Looking for the strain along [001] under uniaxial stress that puts the band gap of TiO2 (I4_1/amd) at 2.033 eV to within 0.005 eV, using PBEsol calculations in FLEUR. Structures come from an earlier relaxation with PBE. The available settings are limited to -2.25, -1.5, -0.75 and 0 %, and the answer must be sought among these.

Run 1 at 0 % gives 2.067 eV.

Since the first run already used an extreme setting and its value was too high, the search can only move one way. -0.75 % is next and gives 2.035 eV. This falls within the tolerance of the target, and the search ends after two runs.